Looking for the strain along [111] under uniaxial stress that gives SrCl2 (fluorite) the wanted volume per atom

We want the volume per atom of SrCl2 (fluorite) at 28.28 Å³, within 0.02 Å³, and need the strain along [111] under uniaxial stress that gets us there. Method: r2SCAN, program: VASP 6.6.1. The available settings are limited to -4.5, -3, -1.5 and 0 %, and the answer must be sought among these.

Run 1 at 0 % gives 28.50 Å³. With the value too high and knowing that stretching a crystal usually gives it more volume, we step over to -1.5 %. That run gives 28.40 Å³.

From a straight line through the two latest results, the target should be near -3.3 %. At -3 %, the closest option, the result is 28.29 Å³. That matches 28.28 Å³ within the tolerance. Search finished.